Which of 9 crystals of space group P4/nmm has a minimum optical phonon frequency of 29.2 cm⁻¹, within 3.0 cm⁻¹? The minimum optical phonon frequency is calculated with PET-OMat-S in UPET, one candidate at a time. The bulk modulus of every candidate has been calculated before. These values appear in the table.

| candidate | bulk modulus (GPa) |
|---|---|
| HfBrCl | 79.27 |
| InBi | 39.04 |
| BaZn2Ga2 | 42.90 |
| LiMgAs | 52.09 |
| NaHgSb | 22.95 |
| NaGdInHg | 37.99 |
| LiBeSb | 37.98 |
| SrCoAgAs2 | 78.73 |
| ThBi2 | 62.26 |

Earlier results for crystals of space group P4/nmm show that a higher bulk modulus mostly goes with a higher minimum optical phonon frequency. This guides the choice among these candidates.

The search begins with HfBrCl. The result is 96.0 cm⁻¹.

Above target. We move to a lower bulk modulus and calculate LiBeSb, at 37.98 GPa. This gives 19.8 cm⁻¹.

A linear estimate from the last two results points to a bulk modulus of about 43.07 GPa. The closest candidate left is BaZn2Ga2, with 42.90 GPa. Its result is 48.4 cm⁻¹.

A straight line through the two latest results hits the target at a bulk modulus of roughly 39.60 GPa. The best match left is InBi with 39.04 GPa. Its value is 30.8 cm⁻¹.

The result matches the target within the tolerance. The search ends with this crystal after four runs.